### Search over share of Cd replaced by Zn for a set longitudinal speed of sound of CdSe (wurtzite)

The question is which share of Cd replaced by Zn brings the longitudinal speed of sound of CdSe (wurtzite) to 4.018 km/s, within 0.040 km/s. Calculations with PBEsol in VASP answer it. The available settings are 0, 25, 50, 75 and 100 %. No others can be run.

The search starts at 100 %. The result is 4.378 km/s. The first setting lay at the edge of the range. The resulting value was too high. The search could only continue in one direction. It continued with 50 %. The value there is 3.897 km/s. The runs at 50 % and 100 % bracket the target. So 75 %, in between, comes next. It gives 4.107 km/s. The search finds no suitable setting. 50 % and 75 % are adjacent, and 4.018 km/s lies between their results. Both miss the tolerance. The best of the two is 75 %, at 4.107 km/s. A linear estimate places the target at about 64 %.